Crystals of space group P-6m2: search for a crystal with the required elastic constant C33

The task was to find which of 12 crystals of space group P-6m2 has an elastic constant C33 of 597.0 GPa, within 20.0 GPa. The elastic constant C33 was calculated for one candidate at a time with PET-OMat-S in UPET.

The table below records the mean nearest-neighbour distance of each candidate, as obtained in earlier calculations.

| candidate | mean nearest-neighbour distance (Å) |
|---|---|
| Co2NiRu | 2.4982 |
| SiC | 1.7698 |
| Sr2AgPtAs2 | 2.8106 |
| TaNb2C3 | 2.2745 |
| Li6SeC | 2.1845 |
| MgZrHg6 | 3.0470 |
| TaFeN2 | 2.1689 |
| Cr4GaSiC2 | 2.1193 |
| Ni2Pd2SiGe | 2.4679 |
| VMoB4 | 1.9058 |
| In2AgAuPd2 | 2.7580 |
| Al6NiPt | 2.5029 |

The candidates were ordered using a trend found in earlier results for crystals of space group P-6m2: those with a larger mean nearest-neighbour distance mostly had a lower elastic constant C33.

1. The first candidate was SiC, with an elastic constant C33 of 853.4 GPa.
2. Too high. The next candidate, Li6SeC, had a larger mean nearest-neighbour distance (2.1845 Å) and gave 91.5 GPa.
3. Drawing a straight line through the last two points gave a mean nearest-neighbour distance of about 1.9094 Å. VMoB4, with 1.9058 Å, was nearest among those left and yielded 598.2 GPa.

This crystal fulfilled the target, 597.0 GPa, and the search ended after three runs.